Among 12 tungsten vacancies, which one has a defect formation energy of 4.87 eV to within 0.07 eV? I find out by calculating candidates one by one with PBE+D3(BJ), in VASP. I list the outward shift of the neighbours of each candidate as found in earlier calculations.

| candidate | crystal structure | defect | mean outward shift of neighbours (Å) |
|---|---|---|---|
| WSeS | P-6m2 | W vacancy (next to 6 S), cell of 23 atoms | 0.02 |
| WMo3S8 | P-6m2 | W vacancy, cell of 47 atoms | 0.00 |
| WMoTeSe3 | Imm2 | W vacancy (next to 2 Se and 4 Te), cell of 23 atoms | -0.10 |
| TaWSe2S2 | P3m1 | W vacancy, cell of 23 atoms | 0.01 |
| TaW3S8 | Pmm2 | W vacancy (site 3 of 3), cell of 23 atoms | 0.02 |
| W3MoSe4S4 | Pmm2 | W vacancy (site 1 of 3), cell of 23 atoms | 0.02 |
| W3MoS8 | Pmm2 | W vacancy (site 2 of 3), cell of 23 atoms | 0.00 |
| NbW3Se4S4 | P3m1 | W vacancy (site 3 of 3), cell of 35 atoms | 0.00 |
| W2SeS3 | P-6m2 | W vacancy (site 2 of 3), cell of 35 atoms | -0.03 |
| WMoTe2S2 | P-6m2 | W vacancy, −0.75% biaxial strain in the (0001) plane, cell of 23 atoms | 0.04 |
| W2TeSe3 | P3m1 | W vacancy (next to 6 Se), cell of 23 atoms | -0.02 |
| W3MoSe8 | Pmm2 | W vacancy (site 2 of 3), cell of 23 atoms | -0.04 |

In earlier results for tungsten vacancies, crystals with a larger outward shift of the neighbours mostly had a higher defect formation energy. I rely on this when picking the next candidate.

Beginning with the W vacancy in TaWSe2S2, I get 5.23 eV.

Since the result lies above the target, I choose a candidate with a smaller outward shift of the neighbours. It is the W vacancy in WMo3S8 (0.00 Å), and the result is 6.43 eV.

This goes against the rule: the W vacancy in WMo3S8 lies further from the target than before. So outward shift of the neighbours alone does not settle the matter, and I continue. To bring the value down I take the W vacancy in W3MoSe8, whose outward shift of the neighbours of -0.04 Å is smaller. It yields 4.82 eV.

This crystal meets the target of 4.87 eV, so the search ends here.